A density of 2.96 g/cm³, to within 0.08 g/cm³, is sought among 10 crystals with the Heusler structure. One candidate at a time is calculated with revTPSS in VASP 6.6.1. The following table gives the mean atomic mass, already known, for every candidate.

```
candidate,mean atomic mass (u)
ScAlAg2,71.92
LiGa2Ir,84.65
ScCdAg2,93.28
ScInAg2,93.88
LiGa2Rh,62.32
LiGa2Pd,63.20
TiAlNi2,48.06
LiMg2Ga,31.32
LiGa2Ru,61.86
MgScAg2,71.25
```

In earlier results for crystals with the Heusler structure, the mean atomic mass and the density mostly rise together: a higher mean atomic mass is accompanied by a higher density. The choice of candidates follows this trend.

1. For TiAlNi2, the first candidate, a density of 6.44 g/cm³ is calculated.
2. As the value lies above the target, LiMg2Ga is selected, having a lower mean atomic mass of 31.32 u. It gives 2.90 g/cm³.

This crystal is accordingly taken as the one that was looked for, and no further crystals are examined.